The search concerns 10 crystals that contain titanium, of which one with a maximum atomic spin moment of 0.55 μB (within 0.10 μB) is wanted. Each maximum atomic spin moment is calculated separately with PBE in GPAW 26.7.0.

The table below lists the volume per atom of the candidates as known from earlier calculations.

| candidate | structure | volume per atom (Å³) |
|---|---|---|
| TiFeO3 | R3c | 10.5 |
| TiTaCoRu | P4mm | 14.7 |
| TiCoCuRu | P4mm | 13.1 |
| TiCrPb2O6 | P4/mmm | 12.1 |
| Ti3Ag | Cu3Au type | 17.1 |
| TiTaCo | P3m1 | 15.1 |
| Ti6GaPb | Pm-3 | 17.5 |
| Ti3CrFe4S8 | P-3m1 | 14.5 |
| TiFe6Si6 | P6/mmm | 12.1 |
| TiNbO4 | I-4m2 | 12.5 |

Among crystals that contain titanium, a smaller maximum atomic spin moment is mostly seen where the volume per atom is larger, according to earlier results. This guides the selection.

A maximum atomic spin moment of 2.67 μB is obtained for the first candidate, Ti3CrFe4S8.

Too high a value is obtained, so the search moves to a larger volume per atom. For Ti6GaPb, with 17.5 Å³, the result is 0.05 μB.

From a linear estimate through the last two results, the target corresponds to a volume per atom of about 16.9 Å³. The closest remaining candidate is Ti3Ag, with 17.1 Å³, which yields 0.11 μB.

The value lies below the target. The next candidate, TiTaCo, has a smaller volume per atom (15.1 Å³) and yields 0.59 μB.

The target value of 0.55 μB is reached with this crystal, after four runs in total.